The aim was to find the biaxial strain in the (001) plane at which ScH2 (fluorite) has a mean nearest-neighbour distance of 2.0750 Å, to within 0.0010 Å, using r2SCAN calculations in VASP. Calculations are available only at 0, +1, +2 and +3 %, so the answer is limited to these settings.

Starting at +3 %, we obtain 2.0940 Å.

Given that stretching a crystal usually moves its atoms apart, a value that is too high points toward +2 %, and the run there gave 2.0846 Å.

From a straight line through the two latest points, the target should lie at about +1.0 %. The closest setting, +1 %, gives 2.0752 Å.

This is within the tolerance, which ends the search after three runs.